The question is at what biaxial strain in the (0001) plane the band gap of Zn6SeS5 (P3m1) equals 2.889 eV, give or take 0.008 eV. Each run is a GLLB-SC calculation in GPAW. The geometries used here had been relaxed with PBEsol first. The available settings are -3, -2, -1 and 0 %, and no others.

The first run, at 0 %, gives 2.917 eV. Too high on the first run, at the edge of the range. Only one direction is left to search. With −2 %, the result is 2.834 eV. A straight line through the last two runs reaches the target at about −0.7 %. The nearest available setting is −1 %, which gives 2.888 eV. That is within the tolerance, so the search stops here.